Which of 11 crystals of four elements has a transverse speed of sound of 2.8 km/s, within 0.1 km/s? The transverse speed of sound is calculated with MACE-MPA-0+D3(BJ) in MACE, one candidate at a time.

Earlier calculations provide these volumes per atom for the candidates:

| candidate | structure | volume per atom (Å³) |
|---|---|---|
| Al2B3PN4 | Imm2 | 8.70 |
| Lu2GaInO6 | R3 | 12.32 |
| Sc2AlGaO6 | R3 | 10.38 |
| AlInCdO4 | R3m | 12.43 |
| ScTa2InO8 | P2 | 12.03 |
| GaBSbP | P3m1 | 19.25 |
| Mg2Cd4SeS5 | P3m1 | 24.85 |
| VCu3Se3S | R3m | 20.17 |
| NbCu3Te3Se | R3m | 24.36 |
| Sr2ZrTiO6 | Amm2 | 13.28 |
| YSc2In3N6 | C2/m | 12.51 |

In earlier results for crystals of four elements, those with a larger volume per atom mostly have a lower transverse speed of sound. The choice of candidate follows this trend. The first candidate is AlInCdO4, with a transverse speed of sound of 2.5 km/s. This is too low, so the next candidate has a smaller volume per atom: Sc2AlGaO6, at 10.38 Å³. It gives 4.5 km/s. The last two results, joined by a straight line, place the target at a volume per atom of about 12.12 Å³. ScTa2InO8, at 12.03 Å³, is nearest and gives 3.0 km/s. By a linear estimate from the last two results, the target lies near a volume per atom of 12.25 Å³. The closest candidate left is Lu2GaInO6 (12.32 Å³), which yields 2.8 km/s. That matches the target of 2.8 km/s, so this is the crystal sought. The search ends after four runs.